Task: among 11 crystals that contain zirconium, find one with a Debye temperature of 256.90 K, within 20.00 K. Each candidate is calculated separately with PET-MAD-S 1.6 in UPET 0.3.1.

Before starting, look at the volume per atom of the candidates, which earlier calculations provide:

```
candidate           volume per atom (Å³)
Zr2W3MoN6 (Cm)                     10.80
ZrTa3C2 (C2/m)                     14.44
ZrV5CN5 (P3m1)                      9.14
ZrCdAu6Se6 (R3)                    25.37
Zr2HfTiSi4 (Pm)                    16.82
Zr3Mo3C2N4 (P-3m1)                 11.69
Zr5SiN8 (R-3m)                     12.69
ZrMoN2 (Pnnm)                      11.22
Zr2TiIn (P4/mmm)                   21.36
Zr2RuC (P6_3/mmc)                  15.65
ZrTi2N3 (Immm)                     10.48
```

Among crystals that contain zirconium, earlier results show that a larger volume per atom mostly goes with a lower Debye temperature. We use this to choose the next candidate. As a first candidate, ZrMoN2 gives 650.84 K. Since the result is too high, we pick a crystal with a larger volume per atom, namely Zr2TiIn (21.36 Å³), and get 268.00 K. Here the search ends, since this is the crystal we wanted.